**Tuning of the lattice parameter c of Ba3SrNb2O9 (P-3m1) by share of Ba replaced by Ca**

At which share of Ba replaced by Ca does the lattice parameter c of Ba3SrNb2O9 (P-3m1) come to 8.0933 Å, within 0.0020 Å? This is answered by PBEsol calculations carried out in the unnamed plane-wave code. Runs are restricted to 0, 33.3, 66.7 and 100 %, and no other settings can be used.

A first run is made at 0 %, giving 7.6959 Å. A result below the target was obtained at the very first setting, which lay at one end of the range. Only one direction was therefore left open, and 33.3 % was run next, giving 7.7588 Å. The last step went the right way but not far enough, so 100 % is tried next. It gives 8.0930 Å. The target of 8.0933 Å is thus met within the tolerance, and the search is concluded after three runs.